### Finding the share of Te replaced by Se that gives Li2AlGaTe4 (Pc) a chosen band gap

We look for the share of Te replaced by Se at which the band gap of Li2AlGaTe4 (Pc) reaches 4.17 eV within 0.04 eV, and answer this with PBE0 calculations in VASP 6.6.1. The calculations start from crystal structures relaxed with PBEsol. Only the settings 0, 37.5, 50, 75 and 100 % are open to calculation.

The first run, at 0 %, gives 3.27 eV. A first result below the target at the outermost setting leaves only one direction open. The search therefore turns to 37.5 % and finds 3.42 eV.

Continuing in the same direction, we calculate at 75 % and get 3.82 eV. We move further in the same direction, to 100 %, since the last step falls short. This yields 4.14 eV. This is close enough to the target of 4.17 eV, which ends the search after four runs.